The aim is the pressure giving Al2Cu (I4/mcm) a volume per atom of 12.7 Å³, within 0.1 Å³, found by PBE calculations in the unnamed plane-wave code. Values exist only at -2, -1, 0, 0.9, 2.1, 4.5, 9, 15, 22.5 and 30 GPa, with no intermediate settings.

A first calculation at 0 GPa yields 14.9 Å³.
The result is too high, and because pressure lowers the volume per atom, the correction points toward 0.9 GPa. The run there gives 14.8 Å³.
By a straight line through the two latest runs, the target lies at about 19.80 GPa, so 22.5 GPa is next, giving 12.7 Å³.
This meets the target within the tolerance and concludes the search.